This entry records a search for the strain along the line at right angles to a shortest lattice vector under uniaxial stress at which BiSb3Te5Se (single layer) has a band gap of 0.83 eV, to within 0.01 eV. All runs use r2SCAN in GPAW. Calculations could be carried out only at the following settings: 0, +1, +2 and +4 %.

Starting at 0 %, the calculation yielded 0.94 eV. Because the first run was made at the extreme setting and its result was too high, the search can proceed in one direction only. The run at +2 % followed and gave 0.83 eV. The target is thus met within the tolerance, and the search concludes.